I looked among 9 point defects in crystals that contain selenium for a change in volume per atom of -0.63 %, within 0.10 %. The change in volume per atom was calculated for one candidate after another, with Stillinger-Weber in LAMMPS 22 Jul 2025.

I start from the distances to the site's neighbours obtained in earlier calculations, which the table below gives for each candidate.

| candidate | crystal structure | defect | mean distance to neighbours (Å) |
|---|---|---|---|
| Hg4Te3Se | P-43m | S-doped, cell of 32 atoms | 2.571 |
| Zn3CdTeSe3 | Pmm2 | S-doped, cell of 32 atoms | 2.466 |
| Zn4Te2SeS | P3m1 | Cd-doped, cell of 32 atoms | 2.620 |
| Cd6SeS5 | Cm | Te-doped, cell of 24 atoms | 2.713 |
| Zn3Cd2Te2Se3 | R3m | S-doped, cell of 30 atoms | 2.432 |
| HgCdSe2 | P3m1 | Zn-doped, cell of 32 atoms | 2.506 |
| Hg2TeSe | R3m | Zn-doped, cell of 28 atoms | 2.595 |
| Zn4CdTe4Se | Imm2 | Hg-doped, cell of 50 atoms | 2.705 |
| CdSe | zinc blende | Te-doped, cell of 32 atoms | 2.751 |

For point defects in crystals that contain selenium, earlier results indicate that a larger distance to the site's neighbours mostly goes with a larger change in volume per atom, and I chose the candidates with this in mind.

For the first candidate, Cd-doped Zn4Te2SeS, the change in volume per atom is 1.01 %.

Too high, so I looked for a smaller distance to the site's neighbours and took S-doped Zn3CdTeSe3 (2.466 Å). The result is -0.66 %.

I therefore take this crystal as the answer to the search, after two runs in total.